Calculations with PBEsol in GPAW are used to determine the share of Sn replaced by Ge at which the volume per atom of HfNiSn (half-Heusler) equals 17.268 Å³, within 0.100 Å³. The settings at which a calculation may be performed are restricted to 0, 25, 50, 75 and 100 %.

The search is begun at 0 %, where 18.359 Å³ is found.

The value from the first run, made at a limiting setting, is too high. The search is thus confined to one side, and 25 % is tried next, giving 17.840 Å³.

The linear estimate from the last two runs is about 53 %. Since 50 % is the nearest available setting, it is chosen, and it gives 17.315 Å³.

The target of 17.268 Å³ is thus met within the tolerance, and the search is complete after three runs.

For reference, every run is summarized below in the order of execution.

| share replaced (%) | volume per atom (Å³) |
|---|---|
| 0 | 18.359 |
| 25 | 17.840 |
| 50 | 17.315 |